The density of crystals of space group P-6m2 that contain ruthenium and the search for a set value

The task: find, among 11 crystals of space group P-6m2 that contain ruthenium, one with a density of 9.81 g/cm³, to within 0.10 g/cm³. Each candidate is calculated separately with PET-OMat-S in UPET. Known in advance: the mean atomic mass of each candidate. Here it is:

| candidate | mean atomic mass (u) |
|---|---|
| Ru4Mo | 100.05 |
| RhRu3 | 101.53 |
| RuMoN2 | 56.26 |
| CoRu3 | 90.54 |
| Co2Ru4WMo | 100.24 |
| Co2NiRu | 69.41 |
| Mn2CoRuGe2 | 69.19 |
| IrRu3 | 123.86 |
| Ru3MoSi4 | 63.94 |
| Co3Ru | 69.47 |
| Ru2WN3 | 71.33 |

Earlier results for crystals of space group P-6m2 that contain ruthenium give a useful rule. A higher mean atomic mass mostly comes with a higher density. So the mean atomic mass guides the choice. We start with Ru4Mo. The result is 11.73 g/cm³. Above the target. Next candidate: Ru2WN3, with a lower mean atomic mass of 71.33 u. Result: 11.22 g/cm³. This is too high. So the next crystal should have a lower mean atomic mass. We take RuMoN2, with mean atomic mass 56.26 u. It gives 9.01 g/cm³. A straight line through the last two results reaches the target at a mean atomic mass near 61.72 u. The closest candidate still left is Ru3MoSi4 (63.94 u), which gives 7.71 g/cm³. For Ru3MoSi4, the value moved the wrong way. The mean atomic mass alone does not decide the result. We continue. Since the result is too low, we choose a crystal with a higher mean atomic mass. This is Co2NiRu, at 69.41 u. Its result is 9.81 g/cm³. This meets the target. Co2NiRu gives 9.81 g/cm³. The search took five runs.